For Pd3PtSi2Ge2 (Pm), the pressure giving a mean nearest-neighbour distance of 2.4310 Å within 0.0008 Å is located by calculations with PBEsol in VASP. Runs can be performed at 0, 2, 4 and 6 GPa, and at no other setting.

Run 1 is made at 0 GPa and gives 2.4468 Å. It is known that pressure usually brings the atoms closer together. As the value was too high, the search moved to 2 GPa, and the result was 2.4414 Å. A straight line through the last two runs reaches the target at about 5.9 GPa. The nearest available setting is 6 GPa, which gives 2.4313 Å. This meets the target within the tolerance. In total, three runs were needed.